## Among crystals of space group P4/mmm: finding a crystal with a given product of resistivity and mean free path

The task was to find a crystal with a product of resistivity and mean free path of 4.814 ×10⁻¹⁶ Ω m², within 0.300 ×10⁻¹⁶ Ω m², among 10 crystals of space group P4/mmm. Calculations used r2SCAN in VASP, one crystal after another.

Each candidate had a volume per atom from previous calculations. These values are listed below.

\begin{tabular}{lr}
\hline
candidate & volume per atom (Å³) \\
\hline
TaNbRu2 & 15.985 \\
La2CuAu & 25.527 \\
Ru3WSi2 & 13.129 \\
IrRu & 13.916 \\
In2Rh & 21.202 \\
CuMo & 13.618 \\
PdIr & 14.530 \\
NiTc & 12.272 \\
AgPd2Sn & 16.932 \\
Zr2Hf2O & 18.409 \\
\hline
\end{tabular}

We relied on a trend seen in crystals of space group P4/mmm. Where the volume per atom was larger, the product of resistivity and mean free path was mostly larger too. The next candidate was picked on that basis.

A first calculation on In2Rh gave a product of resistivity and mean free path of 11.326 ×10⁻¹⁶ Ω m². Above the target. A crystal with a smaller volume per atom was needed. We took NiTc (12.272 Å³), which gave 4.638 ×10⁻¹⁶ Ω m². The crystal matched the target. We stopped here.